The goal is a minimum direct gap of 1.914 eV, within 0.010 eV, for ZnS (zinc blende). The setting to adjust is the biaxial strain in the (001) plane, and each run uses PBE in VASP 6.6.1. Runs can only be set up at the following settings: -2.4, -1.2, 0, +1.2 and +2.4 %.

We start at 0 % and obtain 2.015 eV. At this point the result is too high, but one run cannot show the direction. A second run at -1.2 % yields 2.027 eV.

The direction has to be reversed, so the next run is at +1.2 %, which yields 1.915 eV. With this, the result is within the tolerance and we stop after three runs.